The question is at which strain along [100] under uniaxial stress the volume per atom of In5As4P (I-4) reaches 26.854 Å³, within 0.010 Å³. It is answered by LDA calculations in VASP. The runs are restricted to -3, -2, -1 and 0 %.

A first run at 0 % gives 26.934 Å³.

Because stretching a crystal usually gives it more volume, a value that is too high indicates on which side the next setting should lie. The setting -1 % was taken and yielded 26.854 Å³. The target of 26.854 Å³ is reached within the tolerance. No further settings were tried.